We calculate the band gap of 10 crystals that contain magnesium one by one with LDA in Quantum ESPRESSO 7.5 until one reaches 1.54 eV within 0.08 eV. We use crystal structures that were relaxed beforehand with PBEsol.

Each candidate comes with a known mean atomic mass, collected in the table below.

| candidate | mean atomic mass (u) |
|---|---|
| MgCdSeS (I2_12_12_1) | 61.9 |
| MgHgS2 (P-4m2) | 72.3 |
| MgPbSe2 (R-3m) | 97.4 |
| MgSc2In2CdO8 (Pm) | 41.7 |
| Na2MgSeS (I2_12_12_1) | 36.3 |
| MgSc2Al2CdO8 (Pm) | 29.2 |
| Mg3Zn5O8 (Pm) | 33.0 |
| MgSc2Ga2CdO8 (Pm) | 35.3 |
| MgAu (CsCl type) | 110.6 |
| Mg3ScGaO6 (R3m) | 25.8 |

For crystals that contain magnesium, earlier results link a higher mean atomic mass to a mostly smaller band gap, and the search relies on this link.

For the first candidate, MgSc2Al2CdO8, the calculation yields 2.89 eV. We continue with MgHgS2, whose mean atomic mass is higher at 72.3 u, because the last result is too high. This yields 0.94 eV. A straight line through the last two results crosses the target at a mean atomic mass near 59.0 u. We therefore calculate MgCdSeS, whose mean atomic mass of 61.9 u is closest, and get 1.57 eV. With this value within the tolerance, the search has found its crystal after three runs.